Which of the crystals that contain tin has the wanted minimum direct gap

There are 11 crystals that contain tin to choose from. The aim is a minimum direct gap of 3.408 eV, within 0.080 eV. Candidates are calculated one after the other with r2SCAN in GPAW.

For each candidate, earlier calculations provide the mean nearest-neighbour distance. The table collects these values.

| candidate | structure | mean nearest-neighbour distance (Å) |
|---|---|---|
| MgSnTeSe | P3m1 | 2.73 |
| Si4GeSn3 | P-43m | 2.51 |
| GeSnO4 | Cmmm | 1.92 |
| Ge2SnC3 | P3m1 | 1.90 |
| Ge2Sn6Te2Se5S | Pm | 2.69 |
| Si4Ge5Sn | I-4 | 2.43 |
| Si3Ge5Sn2 | Imm2 | 2.45 |
| Si3Sn | R3m | 2.42 |
| Zn4SiSnO8 | F-43m | 1.88 |
| SiGe2SnO8 | C2/m | 1.84 |
| Si2GeSnO8 | Cmm2 | 1.82 |

Earlier results for crystals that contain tin show a pattern. Those with a larger mean nearest-neighbour distance mostly have a smaller minimum direct gap. This guides our choice among them.

First, Si3Sn is calculated. Its minimum direct gap is 0.645 eV. Since the result is too low, the next candidate has a smaller mean nearest-neighbour distance. It is SiGe2SnO8, whose mean nearest-neighbour distance is 1.84 Å. The calculation gives 2.668 eV. The result is too low. The search moves to a smaller mean nearest-neighbour distance. The next candidate is Si2GeSnO8, at 1.82 Å. It yields 3.356 eV. The result lies within the tolerance. So this is the crystal sought.